The aim was to find, among 14 crystals that contain oxygen, a crystal with a band gap of 3.901 eV within 0.200 eV. Calculations used LAK in VASP, one candidate after another. The structures used here had been relaxed with PBEsol.

The table lists the mean atomic mass of each candidate, which was already known.

<table>
<tr><th>candidate</th><th>structure</th><th>mean atomic mass (u)</th></tr>
<tr><td>WSnO5</td><td>Pmc2_1</td><td>54.65</td></tr>
<tr><td>Si2SnO6</td><td>C222</td><td>30.10</td></tr>
<tr><td>SrTi2SnO6</td><td>P4mm</td><td>39.81</td></tr>
<tr><td>K3W2Br10O</td><td>I4/mmm</td><td>81.25</td></tr>
<tr><td>CdO</td><td>P4_2/mnm</td><td>64.20</td></tr>
<tr><td>BaCaTi2O6</td><td>P4/mmm</td><td>36.91</td></tr>
<tr><td>GeO2</td><td>I4_1/amd</td><td>34.88</td></tr>
<tr><td>AlSbO4</td><td>P3_121</td><td>35.46</td></tr>
<tr><td>SrNb2SnO6</td><td>P4/mmm</td><td>48.81</td></tr>
<tr><td>Mn3WO6</td><td>R3</td><td>44.46</td></tr>
<tr><td>NbRuW2O8</td><td>Cmmm</td><td>57.47</td></tr>
<tr><td>La2ScAlO6</td><td>Fm-3m</td><td>44.58</td></tr>
<tr><td>TaRuO4</td><td>P2_1/c</td><td>57.67</td></tr>
<tr><td>NbInSi2O8</td><td>I-4m2</td><td>32.66</td></tr>
</table>

We guided the choice by a trend seen in earlier results for crystals that contain oxygen. Those with a higher mean atomic mass mostly show a smaller band gap.

We began with BaCaTi2O6, which gives 2.436 eV. The result falls short of the target. Si2SnO6, with its lower mean atomic mass of 30.10 u, gives 3.876 eV. It is therefore the crystal we were looking for. The search took two runs.